# A screen of crystals of space group R3c that contain oxygen for a target effective electron mass

Our target is an effective electron mass of 0.182 mₑ, within 0.020 mₑ, among 8 crystals of space group R3c that contain oxygen. Candidates are calculated one at a time with LDA in CP2K 2026.2. Before the calculations reported here, each structure was relaxed with PBEsol. Each candidate's band gap is already available from earlier calculations, and we list these values here.

| candidate | band gap (eV) |
|---|---|
| ScBiO3 | 2.959 |
| ScGaO3 | 3.772 |
| GaInO3 | 1.639 |
| AlGaO3 | 3.834 |
| AlInO3 | 2.351 |
| ScAlO3 | 4.643 |
| ScInO3 | 2.750 |
| AlBiO3 | 2.591 |

Earlier results for crystals of space group R3c that contain oxygen show that those with a larger band gap mostly have a larger effective electron mass, and we use this to guide the choice among them.

For ScInO3, the first candidate, we obtain 0.397 mₑ. The result exceeds the target, which points to a smaller band gap. We therefore take AlBiO3 (2.591 eV) and obtain 0.393 mₑ. Being above the target, this calls for a candidate with a smaller band gap. AlInO3, at 2.351 eV, gives 0.286 mₑ. To bring the result down, we pick a crystal with a smaller band gap, namely GaInO3 (1.639 eV), and obtain 0.180 mₑ. The result falls within the tolerance, so this is the crystal the search was after.